At which biaxial strain in the (0001) plane does the density of Na2AgI3 (P-3m1) reach 4.833 g/cm³, within 0.005 g/cm³? We answer this with PBEsol calculations in VASP. Our setup supports runs at -0.8, 0, +0.8 and +1.6 % only.

A first run at +0.8 % returns 4.798 g/cm³.

The current result is too low, and stretching a crystal usually lowers its density. The next run therefore uses 0 % and yields 4.833 g/cm³. With the result inside the tolerance around the target of 4.833 g/cm³, the search finishes after two runs.